**Finding the thickness of a film with (11-20) faces that gives LiBC (P6_3/mmc) its wanted band gap**

This search asks at which thickness of a film with (11-20) faces LiBC (P6_3/mmc) reaches a band gap of 1.12 eV, within 0.04 eV. CP2K 2026.2 with PBEsol supplies the values. The crystal structures come from an earlier relaxation with r2SCAN. Only the settings 4.1, 5.5, 6.9 and 8.2 Å are available for a run, and the search stays within them.

At 4.1 Å, the first calculation yields 0.28 eV. The search starts at the end of the available range, but the value there is too low. As a result, every remaining candidate lies on one side, and 6.9 Å comes next. It yields 1.03 eV.

The value moves toward the target without reaching it. A run further on, at 8.2 Å, returns 1.13 eV. The search ends here, since the result matches 1.12 eV within the tolerance.